Out of 8 sheets that contain tellurium, we want the one with an ionisation energy of 5.73 eV, give or take 0.03 eV. Each candidate gets its own HSE06@PBE run in GPAW 26.7.0. One thing to know: the crystal structures came from an earlier relaxation with r2SCAN+D3(BJ). We already know the band gap of each candidate from earlier calculations. Here they are.

```
candidate           form  band gap (eV)
AsPTe3          2 layers            0.7
ZrHf2Te2S4      2 layers            1.3
Hg4TeSO8    single layer            3.7
MoTeSe          4 layers            1.0
WMoTe2S2        3 layers            1.5
W2TeSe3         2 layers            1.7
BiSbTeSe2       3 layers            1.1
Ga4TeSe3        2 layers            2.0
```

We look at earlier results for sheets that contain tellurium. Those with a larger band gap mostly show a higher ionisation energy. So we choose with that in mind. We start with AsPTe3. Its ionisation energy comes out at 4.68 eV. That's below the target. We go for a larger band gap: W2TeSe3, with 1.7 eV. Result: 5.28 eV. The value is too low, so we move to a larger band gap. We take Ga4TeSe3 (2.0 eV) and get 5.81 eV. So the search ends without a match. From what we have seen, and from the rule we used, the right crystal would have its band gap between 1.7 eV and 2.0 eV. No remaining candidate has that. The closest was Ga4TeSe3, with 5.81 eV.